This workflow searches for the pressure that brings the mean nearest-neighbour distance of In3Sb2P (I4/mmm) to 2.7827 Å (tolerance 0.0020 Å). Each run is an LDA calculation in CP2K 2026.2. The workflow supports runs at the following settings only: 0, 1, 2 and 3 GPa.

Starting at 0 GPa gives a value of 2.7934 Å.
At this point the result is too high. It is known that pressure usually brings the atoms closer together, so the search moves to 2 GPa, obtaining 2.7700 Å.
A linear estimate from the last two results puts the target at roughly 0.9 GPa, so the next run is at 1 GPa. It gives 2.7814 Å.
This lies within the tolerance, so the search ends.